At which biaxial strain in the (100) plane does the volume per atom of Cr2Hg4As3I3 (Pm) reach 29.754 Å³, within 0.040 Å³? PBEsol calculations in VASP 6.6.1 are used to find out. The accessible settings are limited to -1.5, -0.75, 0, +0.75 and +1.5 %.

The first run, at +0.75 %, gives 30.274 Å³. The search moves to 0 %, because the value is too high and stretching a crystal usually gives it more volume. The result there is 30.095 Å³. A straight line through the last two results puts the target near -1.43 %. We run the nearest available setting, -1.5 %, and get 29.731 Å³. The tolerance is met, and the search concludes.